# Setting the mean nearest-neighbour distance of Ti8C5 (R-3m) by adjusting the pressure

At what pressure does Ti8C5 (R-3m) get a mean nearest-neighbour distance of 2.0925 Å, within 0.0020 Å? Calculations with PET-OMat-S in UPET 0.3.1 answer that. Runs were only possible at 0, 4, 8, 12 and 16 GPa, so the answer is limited to those points.

First try: 12 GPa, which gives 2.0840 Å. So far the result is too low, and pressure usually brings the atoms closer together. That points to 4 GPa, and running it gave 2.1041 Å. Linearly, the last two runs point to about 8.6 GPa. I used 8 GPa, the nearest setting, and got 2.0936 Å. With that, the target is met within tolerance and no further runs are needed.